### Selection of a crystal from crystals of space group R-3m by its band gap

Target: a band gap of 6.010 eV, within 0.100 eV. Candidates: 9 crystals of space group R-3m. Each is calculated in turn with HSE06@PBE in GPAW 26.7.0. Each crystal structure was first relaxed with PBE. The present values were calculated afterwards.

The mean atomic mass is available for all candidates. The table shows it.

```
candidate,mean atomic mass (u)
CaMgI2F2,59.36
LiHF2,11.49
Mg3ZnSn2O8,35.98
PtPbBr6,110.21
PbSb2O6,60.75
BaCdCl2F2,59.77
Ca2PI,59.51
NaInF4,35.63
Cs2IF,102.93
```

For crystals of space group R-3m, earlier results link the mean atomic mass to the band gap. A higher mean atomic mass mostly means a smaller band gap. Candidates are chosen accordingly.

1. First, Cs2IF is tried. Its band gap is 4.503 eV.
2. The value lies below the target. So the next candidate should have a lower mean atomic mass. PbSb2O6 is chosen, at 60.75 u. Its result is 3.457 eV.
3. The result for PbSb2O6 moved away from the target. This goes against the rule of thumb. The mean atomic mass is not all that counts. Since the value is too low, NaInF4 follows. Its mean atomic mass of 35.63 u is lower. The calculation gives 6.049 eV.

Its value meets the target of 6.010 eV within the tolerance. The search stops with this crystal.